### Locating the pressure at which Ta3Ru2 (P4/mmm) attains a given lattice parameter c

The pressure at which the lattice parameter c of Ta3Ru2 (P4/mmm) attains 15.624 Å, within 0.004 Å, was located by means of PBEsol calculations in VASP 6.6.1. Runs are available at 0, 1.5, 3 and 4.5 GPa and at no other settings.

An initial calculation at 4.5 GPa returned 15.596 Å. The value obtained so far was too low. Since pressure usually shortens the lattice parameters, the next run used 1.5 GPa, which gave 15.651 Å. From a linear estimate through the last two runs, the target should be reached at roughly 3.0 GPa. At 3 GPa, the closest accessible setting, the value was 15.623 Å. With this value inside the tolerance, the search was concluded.

The table below lists all runs described above in the order in which they were carried out.

| pressure (GPa) | c (Å) |
|---|---|
| 4.5 | 15.596 |
| 1.5 | 15.651 |
| 3 | 15.623 |